### On the choice of biaxial strain in the (001) plane that gives TiNb2Re (P2/m) a desired in-plane stress

Calculations with PBE in CP2K 2026.2 are used to determine the biaxial strain in the (001) plane at which TiNb2Re (P2/m) attains an in-plane stress of 6.854 GPa, to within 0.600 GPa. Only the settings -2.4, -1.2, +1.2 and +2.4 % are open to calculation, which means that the value in question has to be located within this fixed set.

We begin at -2.4 %, where the calculation gives -6.111 GPa. It is known that more stretching needs more tensile stress. With the current value too low, this fixes the side on which the search must continue, and the run with -1.2 % returned -3.213 GPa.

A linear estimate from the last two results places the target at about +3.0 %, so the next run is made at +2.4 %, the closest setting available, and gives 6.526 GPa. The value is within the tolerance, so the search stops at this point.